Which of 10 crystals of three elements has a mean nearest-neighbour distance of 2.524 Å, within 0.006 Å? The mean nearest-neighbour distance is calculated with EAM in LAMMPS, one candidate at a time.

Known values of the mean atomic mass for the candidates are listed here.

| candidate | mean atomic mass (u) |
|---|---|
| CoWMo2 (C2/m) | 108.67 |
| FeNi2Pt (Pm) | 92.08 |
| Al4NiCu2 (R3m) | 41.96 |
| Co2Ni9Pt (P-3m1) | 70.10 |
| Ni2PdPt (Cmmm) | 104.72 |
| CoCuPt2 (Pmmm) | 128.16 |
| FePdPt2 (I4/mmm) | 138.11 |
| Co10NiPt5 (Pm) | 101.46 |
| Fe3Co2Pd (P-3m1) | 65.30 |
| Co2NiPt (Pmmm) | 92.91 |

Earlier results for crystals of three elements show that those with a higher mean atomic mass mostly have a larger mean nearest-neighbour distance. This guides the choice of the next candidate.

The calculation for CoCuPt2, the first candidate, gives 2.611 Å. The value exceeds the target. A crystal with a lower mean atomic mass is next, FeNi2Pt with 92.08 u, and it gives 2.523 Å. Its value matches the target of 2.524 Å within the tolerance, so this is the crystal we were looking for.